Using UPET with PET-MAD-S 1.6, several runs were made to find the share of Mg replaced by Cd at which KMgF3 (cubic perovskite) has a lattice parameter a of 4.036 Å, allowing a difference of 0.030 Å. Only a fixed set of settings is available for the runs, namely 0, 33.3, 66.7 and 100 %.

The value at 100 %, the first setting tried, is 4.376 Å. Since the first result was too high and it came from the setting at the very end of the range, the search had to move in the only direction left. This led to 66.7 %, which gave 4.236 Å. A linear estimate from the last two runs gives about 19 %. The next run is therefore made at 33.3 %, the nearest available setting, and gives 4.104 Å. This moved in the right direction, but not by enough. A run further on, at 0 %, gives 3.975 Å. The target of 4.036 Å lies between the results for 0 % and 33.3 %, which are neighbouring settings, but neither result is within the tolerance. The closest is 0 %, with 3.975 Å. A straight line between the two results reaches the target at about 16 %.